I look among 12 films with (100) faces for one with an ionisation energy of 5.58 eV, to within 0.04 eV. Each candidate is calculated in turn with PBEsol in VASP. For each candidate the mean nearest-neighbour distance is already known from earlier calculations, as follows.

| candidate | crystal structure | film | mean nearest-neighbour distance (Å) |
|---|---|---|---|
| In3SbP2(100) | I-4m2 | 6.5 Å | 2.59 |
| AlInAg2Se4(100) | I-4 | 9.0 Å | 2.43 |
| Al2BAsP2(100) | Imm2 | 7.3 Å | 2.10 |
| Al2Ga3As2P3(100) | Imm2 | 3.9 Å | 2.32 |
| AlIn2As3(100) | I-4m2 | 10.5 Å | 2.54 |
| GaB2N3(100) | Imm2 | 6.8 Å | 1.58 |
| PbSnS2(100) | C2/m | 8.2 Å | 2.65 |
| In3As2P(100) | I-4m2 | 4.3 Å | 2.54 |
| ZnGeN2(100) | Pna2_1 | 13.6 Å | 1.86 |
| AgAuS(100) | Cmcm | 4.5 Å | 2.33 |
| CsCSN(100) | Pnma | 15.9 Å | 1.78 |
| CdHgS2(100) | Pmn2_1 | 6.2 Å | 2.47 |

In earlier results for films with (100) faces, mean nearest-neighbour distances and ionisation energies mostly move in opposite directions, a larger mean nearest-neighbour distance with a lower ionisation energy. That guides which candidate I try. First candidate: GaB2N3(100). Its ionisation energy comes out as 5.77 eV. Too high. I switch to a larger mean nearest-neighbour distance, choosing CsCSN(100) at 1.78 Å: 5.55 eV. That is the one. I stop here.